To find a Young's modulus of 158.0 GPa within 8.0 GPa among 13 crystals of space group Cmmm that contain oxygen, we calculated the candidates one at a time with PET-MAD-S 1.6 in UPET.

The volume per atom of every candidate is already known from earlier calculations:

<table>
<tr><th>candidate</th><th>volume per atom (Å³)</th></tr>
<tr><td>TiSeO4</td><td>10.9</td></tr>
<tr><td>SnSiO4</td><td>9.9</td></tr>
<tr><td>InSbS2O2</td><td>17.4</td></tr>
<tr><td>W2TeO9</td><td>14.8</td></tr>
<tr><td>W2MoO9</td><td>14.9</td></tr>
<tr><td>IrWO4</td><td>11.0</td></tr>
<tr><td>RuWO4</td><td>10.9</td></tr>
<tr><td>TiGeO4</td><td>9.9</td></tr>
<tr><td>W2MoS6O3</td><td>22.3</td></tr>
<tr><td>HfTiW2O8</td><td>11.3</td></tr>
<tr><td>TiSO4</td><td>10.0</td></tr>
<tr><td>W2MoS8O</td><td>25.9</td></tr>
<tr><td>VGaO4</td><td>9.8</td></tr>
</table>

For crystals of space group Cmmm that contain oxygen, earlier results point to a rule: a larger volume per atom usually means a lower Young's modulus. That guides the choice of candidates.

1. A first calculation for W2TeO9 gives a Young's modulus of 285.6 GPa.
2. The result is above the target, so the next candidate should have a larger volume per atom. W2MoS6O3, with 22.3 Å³, comes out at 157.8 GPa.

That matches the target of 158.0 GPa, so the search ends here.